Calculations with LDA, run in CP2K 2026.2, are used here to find the strain along [0001] under uniaxial stress that brings the band gap of ZrSi3GeSnN8 (R3m) to 0.89 eV within 0.01 eV. The atoms sit where a prior relaxation with r2SCAN placed them. Runs are possible at -1.2, 0, +1.2 and +2.4 %, and at no other settings.

The first run, at 0 %, gives 0.99 eV. This lies above the target. A second run at -1.2 % is needed to find the direction, and it gives 1.08 eV.

A linear estimate puts the target at about +1.3 %. With +1.2 % as the closest available setting, the calculation returns 0.89 eV. With that, the target of 0.89 eV is met within the tolerance after three runs.

All the runs mentioned so far appear in the table below, listed in the order in which they were made.

```
strain (%)	band gap (eV)
0	0.99
-1.2	1.08
1.2	0.89
```